Our goal here: a minimum direct gap of 2.990 eV for Li2ScInO4 (I-4m2), within 0.006 eV, by choosing the right thickness of a film with (100) faces. All runs are done with PBE in CP2K 2026.2. Before running these calculations, we relaxed all structures with PBEsol. You can pick from 4.2, 6.4, 8.5 and 10.6 Å, and no other settings are possible for the runs.

Our starting point is 8.5 Å, with a result of 2.979 eV.

We are below the target and do not yet know which way to go, so we also run at 10.6 Å. That gives 2.993 eV. That falls within the tolerance, so the search is finished.